## Biaxial strain in the (0001) plane and the volume per atom of ZrSnSeS3 (P3m1)

This part of the data set records a search for the biaxial strain in the (0001) plane that brings the volume per atom of ZrSnSeS3 (P3m1) to 21.697 Å³, to within 0.070 Å³, using calculations with MACE-MPA-0+D3(BJ) in MACE. Runs can be carried out at -3.6, -2.4, -1.2 and 0 % and at no other settings.

The first run, at -2.4 %, gives 22.155 Å³. The result up to here was too high. Given that stretching a crystal usually gives it more volume, the appropriate next setting was -3.6 %, and it gave 21.712 Å³. This meets the target of 21.697 Å³ within the tolerance, and the search stopped after two runs in total.